## Finding the pressure that gives ZrHf2MoN4 (P3m1) a chosen lattice parameter a

At which pressure does the lattice parameter a of ZrHf2MoN4 (P3m1) reach 2.9984 Å, to within 0.0020 Å? We answer this with PBEsol calculations in VASP. Keep in mind that runs can be done only at 0, 2.5, 5, 7.5 and 10 GPa.

The first run, at 0 GPa, gives 3.0415 Å.
Because pressure usually shortens the lattice parameters, a value that is too high calls for 5 GPa next. This run gives 3.0187 Å.
A linear estimate from the last two runs puts the target near 9.5 GPa. We run at 10 GPa, the closest setting available, and get 2.9977 Å.
This is within the tolerance, so the search ends here.